### Determination of the pressure that gives ZrSiS4 (I4_1/amd) a specified density

The aim is to determine at which pressure the density of ZrSiS4 (I4_1/amd) reaches 3.445 g/cm³, within 0.007 g/cm³. This is addressed with calculations at the PBEsol level in Quantum ESPRESSO. Calculations are available only at 0, 1, 2 and 4 GPa.

Initially, a run is made at 1 GPa. It returns 3.337 g/cm³. The value obtained so far is too low. Since pressure raises the density, the next setting is 4 GPa, which gives 3.440 g/cm³. The result meets the target of 3.445 g/cm³ within the tolerance, so the search stops after two runs.